Which of 10 crystals that contain indium had a maximum zone-centre phonon frequency without LO shift of 429 cm⁻¹, within 10 cm⁻¹? The maximum zone-centre phonon frequency without LO shift was calculated for one candidate at a time with PBEsol in VASP.

Earlier calculations had already given the bulk modulus of each candidate, as listed below.

| candidate | structure | bulk modulus (GPa) |
|---|---|---|
| Al2In2SbP3 | Pm | 64.26 |
| AlIn6Sb4P3 | R3m | 51.36 |
| GaInSbAs | P4mm | 46.37 |
| AlIn3 | Cu3Au type | 48.83 |
| Li2InPt | F-43m | 81.69 |
| InBi2N3 | P-3m1 | 147.08 |
| In3Au2 | P-3m1 | 69.53 |
| Al3In2P5 | Imm2 | 78.48 |
| YSc2InN4 | C2/m | 190.02 |
| In2CuAsTe2 | I-4m2 | 52.49 |

The choice of candidates drew on a pattern seen earlier in crystals that contain indium: where the bulk modulus was higher, the maximum zone-centre phonon frequency without LO shift was mostly higher as well. The first candidate was Al2In2SbP3, with a maximum zone-centre phonon frequency without LO shift of 373 cm⁻¹. The value was too low, pointing to a higher bulk modulus. The next candidate, Li2InPt with 81.69 GPa, gave 382 cm⁻¹. That was too low, so the next candidate had a higher bulk modulus: InBi2N3, with 147.08 GPa. It gave 426 cm⁻¹. This crystal met the target, and the search ended there.